At which biaxial strain in the (001) plane does GaAs (zinc blende) reach a band gap of 0.459 eV, within 0.006 eV? We answer that by running PBEsol calculations in Quantum ESPRESSO 7.5. Keep in mind that the choices are -3, -2, -1 and 0 %. We can't do a run at any other setting.

We start at 0 % and get 0.409 eV. Too low on the first try, and that was at the end of the range, so there is nothing further in that direction. We go to -2 %, which comes out at 0.492 eV.

A linear estimate based on the last two runs says about -1.2 %. The nearest setting we have is -1 %, giving 0.456 eV. This is close enough to 0.459 eV, within the tolerance, so the search is done after three runs.